Using VASP with PBE, we search for the pressure at which the volume per atom of Mg2Zn3O5 (I-4m2) equals 11.98 Å³ within 0.05 Å³. Calculations are possible at 0, 3, 6 and 12 GPa, but not at any setting in between.

The first run, at 12 GPa, gives 11.33 Å³.

Our value is too low. It is known that pressure lowers the volume per atom, so the search continues with 6 GPa. This gives 11.76 Å³.

A straight line through the last two runs reaches the target at about 2.9 GPa. The nearest available setting is 3 GPa, which gives 12.01 Å³.

This is within the tolerance, so the search stops here.